This section searches 11 crystals of two elements for an effective electron mass of 0.31 mₑ, with a tolerance of 0.01 mₑ. The effective electron mass of each candidate is computed in turn with GPAW at the LDA level. The geometries were taken from earlier relaxations with PBEsol.

Earlier calculations provide the minimum direct gap for all candidates, as listed below.

```
candidate     structure  minimum direct gap (eV)
K2S        antifluorite                    2.142
ZnS              P6_3mc                    2.003
TlCl          rock salt                    2.041
ZnSe        zinc blende                    1.177
Al2O3              C2/m                    4.856
CdS              P6_3mc                    0.882
Al2Te3               R3                    0.561
LiCl          rock salt                    6.181
Al2Se3               R3                    0.953
CdS            wurtzite                    0.949
Mg3P2             P-3m1                    1.680
```

The choice was guided by earlier results for crystals of two elements, in which a larger minimum direct gap mostly comes with a larger effective electron mass.

Starting with Al2O3, the calculated effective electron mass is 0.38 mₑ. Because the result is too high, TlCl is calculated next, as its minimum direct gap of 2.041 eV is smaller. It gives 0.32 mₑ. This is the crystal being searched for, and the search ends after two runs.